Our target is a mean nearest-neighbour distance of 1.528 Å for InTlB2O6 (R-3), with a tolerance of 0.001 Å. The quantity to vary is the biaxial strain in the (11-20) plane. Calculations are done with r2SCAN in VASP. The allowed settings are -3, -2, -1 and 0 %, and no others.

The first run is at -1 %. It gives 1.540 Å.

We have a value that is too high. It is known that stretching a crystal usually moves its atoms apart. That points the search toward -3 %. With -3 % we obtain 1.528 Å.

That is close enough to 1.528 Å. No further run is needed.